### FeNi5Pt2 (P4/mmm): the biaxial strain in the (001) plane that gives a chosen strain normal to the plane

The strain normal to the plane of FeNi5Pt2 (P4/mmm) is to be brought to -1.69 %, within 0.20 %, by choosing the biaxial strain in the (001) plane. The calculations use VASP with PBEsol. Calculations can be done at -1.5, -0.75, +0.75 and +1.5 % and at no other setting.

The first run, at +0.75 %, gives -0.90 %. It is known that a crystal that is stretched in a plane usually gets thinner across it. With the current value too high, the search continues at +1.5 %, which yields -1.82 %. With this value the target of -1.69 % is met, and no further run is needed. By interpolation between the runs, exactly -1.69 % corresponds to about +1.394 %.